### Determination of the pressure that sets the lattice parameter a of NaI (rock salt)

Question: at which pressure does the lattice parameter a of NaI (rock salt) reach 6.4582 Å, within 0.0200 Å? Calculations with PBE in SIESTA 5.4.2 are used to answer it. Only the settings 0, 1, 2, 3 and 4 GPa are accessible to the calculations.

Starting point: 0 GPa, with a result of 6.5247 Å. 2 GPa is chosen next because the value so far is too high and pressure usually shortens the lattice parameters. It gives 6.3114 Å.

A straight line through the two latest results gives about 0.6 GPa. The nearest setting that can be used is 1 GPa. It gives 6.4041 Å. The search stops here without success. 6.4582 Å falls between the results for 0 GPa and 1 GPa, which are adjacent settings, and neither comes within the tolerance. The nearest value, 6.4041 Å, belongs to 1 GPa. Interpolating linearly gives about 0.6 GPa for the target.

All runs are collected in the following table in chronological order.

```
pressure (GPa),a (Å)
0,6.5247
2,6.3114
1,6.4041
```